Among 9 crystals of space group Pa-3, we look for one with a linear thermal expansion coefficient at 300 K within 1 ×10⁻⁶/K of 10 ×10⁻⁶/K. Calculations with PBEsol in VASP 6.6.1 are run for one candidate at a time.

The formation energy of the candidates, from earlier calculations, is as follows.

```
candidate  formation energy (eV/atom)
PdSb2                         −0.3771
PtSb2                         −0.5049
PtAs2                         −0.5501
SnO2                          −1.6953
CuS2                          −0.1949
OsSe2                         −0.2481
PtP2                          −0.7838
SiP2                          −0.2125
PtBi2                         −0.2433
```

Among crystals of space group Pa-3, a higher formation energy mostly goes with a larger linear thermal expansion coefficient at 300 K, according to earlier results. We use this to choose the next candidate.

For the first candidate, PtSb2, the calculation gives 8 ×10⁻⁶/K.

The value falls short of the target, which points to a crystal with a higher formation energy. CuS2 has −0.1949 eV/atom, and its calculation gives 14 ×10⁻⁶/K.

A linear estimate based on the last two results points to a formation energy of about −0.4016 eV/atom. We take PdSb2, whose formation energy of −0.3771 eV/atom is closest among those left, and get 10 ×10⁻⁶/K.

This crystal meets the target of 10 ×10⁻⁶/K within the tolerance, so it is the one we wanted.